### Tuning the mean nearest-neighbour distance of ZrHfSe4 (P-3m1) through the biaxial strain in the (0001) plane

Our task concerns ZrHfSe4 (P-3m1). We look for the biaxial strain in the (0001) plane at which its mean nearest-neighbour distance is 2.6912 Å, within 0.0010 Å. The calculations use PBE+D3(BJ) and run in GPAW. Only the following settings can be chosen for a run: -1, 0, +1 and +2 %.

The first run is at 0 %. It gives 2.6760 Å. The current value is too low. Here the physics helps, since stretching a crystal usually moves its atoms apart. The next setting is therefore +1 %. It gives 2.6834 Å. A straight line through the two latest points crosses the target at roughly +2.1 %. So we go to +2 %, the nearest setting. This gives 2.6911 Å. This is within the tolerance. So the search stops here.